## Adjusting pressure to reach a target volume per atom in CoPtW2 (Pmm2)

This section finds the pressure at which the volume per atom of CoPtW2 (Pmm2) comes to 13.87 Å³, within 0.02 Å³, using calculations with r2SCAN in GPAW. Calculations are available only at 0, 2, 4 and 8 GPa.

Starting at 2 GPa, the result is 14.12 Å³.

So far the value is too high. It is known that pressure lowers the volume per atom, and this points to 4 GPa as the next setting. The calculation there gives 14.03 Å³.

The last two runs, joined by a straight line, point to about 7.6 GPa. The nearest setting on offer is 8 GPa. It gives 13.86 Å³.

The target is reached within the tolerance, and the search finishes here.